**Screening of crystals that contain iron for a target volume per atom**

Calculations with PET-OMat-S in UPET were performed for one candidate at a time, to identify which of 8 crystals that contain iron has a volume per atom of 17.53 Å³ within 0.30 Å³. Each candidate is listed below with its mean atomic mass, which was available before the search.

```
candidate            mean atomic mass (u)
Na4FeO3 (Cc)                         24.5
FeSb (NiAs type)                     88.8
InFe2O4 (R-3m)                       41.5
FeCoNi2B4 (Pmm2)                     34.4
CaMnFeP2 (I-4m2)                     42.6
La2AlFeO6 (C2/m)                     45.7
LiFePO4 (Fdd2)                       22.5
La4MnFe3Si4 (I-42m)                  74.2
```

Within crystals that contain iron, earlier results link a higher mean atomic mass to a larger volume per atom in most cases. The candidates were chosen on this basis.

Starting with FeCoNi2B4, the volume per atom comes out as 7.93 Å³.

The result is too low. The next candidate, FeSb, has a higher mean atomic mass (88.8 u) and gives 17.48 Å³.

The result matches the target of 17.53 Å³ within the tolerance, so this is the crystal sought.